This entry tracks the search for the strain along [010] under uniaxial stress that brings the uniaxial stress of Bi2S3 (Pnma) to 0.7 GPa, within 0.2 GPa, using PBE+D3(BJ) calculations in GPAW 26.7.0. Runs exist for -2, -1, +1 and +2 % and for no other settings.

Starting at −1 %, we get −0.8 GPa. So far the result is too low. We know that more stretching needs more tensile stress, so the search moves to +2 %. That run gives 1.4 GPa. Drawing a straight line through the last two results puts the target near +1.0 %. The nearest setting we can use is +1 %, with a result of 0.7 GPa. That is within the tolerance, so the search stops here.